The goal is to find the pressure that brings the lattice parameter a of Ni4GeSn (P-6m2) to 4.0815 Å, with a tolerance of 0.0020 Å. Each run is a PBEsol calculation in VASP. The available runs cover 0, 2.5, 5 and 7.5 GPa, and no other settings.

At 2.5 GPa, the first calculation gives 4.0980 Å.

At this point the result is too high, and pressure usually shortens the lattice parameters. The search therefore continues with 5 GPa, which yields 4.0825 Å.

This is within the tolerance, so the search ends here.